The aim here is a band gap of 2.0 eV for AlN (wurtzite), accurate to 0.2 eV, and the setting to vary is the share of Al replaced by In. All runs use HSE06+D3(BJ) in the unnamed code. The structures used here were not relaxed with the same method. They had been relaxed earlier with PBEsol. We should keep in mind that runs can only be made at the following settings: 0, 16.7, 66.7, 83.3 and 100 %.

We begin at 0 % and obtain 5.5 eV. With the first run at one end of the range and its value too high, there is only one direction left to search. 16.7 % comes next and yields 4.4 eV.

Treating the last two runs as lying on a straight line, the target falls at about 53 %. At 66.7 %, the nearest available setting, we find 2.1 eV. With this the target of 2.0 eV is reached within the tolerance, and the search ends after three runs.